For Mg2Ge (antifluorite), the volume per atom depends on the pressure. Runs with PBE in VASP are used to find where it equals 21.35 Å³, within 0.08 Å³. The settings open to calculation are 0, 1.5, 3 and 4.5 GPa.

Starting at 0 GPa, we obtain 21.99 Å³. At this stage the value is too high. Because pressure lowers the volume per atom, the search moves to 1.5 GPa. The result is 21.38 Å³. This value is close enough to the target of 21.35 Å³. No further run is needed.